The search described below seeks the pressure at which La2MgS4 (spinel) has a band gap of 1.549 eV, within 0.007 eV, with every run done with PBEsol in VASP 6.6.1. Runs are available at 0, 1.5, 3 and 4.5 GPa and at no other settings, which means the setting in question can only be one of these.

Starting at 1.5 GPa, the calculation gives 1.500 eV. This is too low, and since one run alone does not show which way to go, a second run is made at 3 GPa, giving 1.452 eV. A linear estimate from the last two results places the target near 0.0 GPa. The closest setting available is 0 GPa, where the value is 1.548 eV. This satisfies the tolerance, and the search is complete.

The table below lists every run described above, in the order in which it was carried out.

```
pressure (GPa)	band gap (eV)
1.5	1.500
3	1.452
0	1.548
```